## Search over biaxial strain in the (0001) plane for the target density of Si3Sn (P3m1)

The goal is the biaxial strain in the (0001) plane that brings the density of Si3Sn (P3m1) to 3.46 g/cm³, with a tolerance of 0.01 g/cm³. The runs use PBE in ABINIT. Our setup supports runs at -2, -1, 0, +1 and +2 % only.

A first run at +2 % returns 3.41 g/cm³. Because stretching a crystal usually lowers its density, a result that is too low points to 0 % as the next setting. That run gives 3.52 g/cm³.

A straight line through the last two runs reaches the target at about +1.1 %. The nearest available setting is +1 %, which gives 3.46 g/cm³. That is within the tolerance, which ends the search after three runs.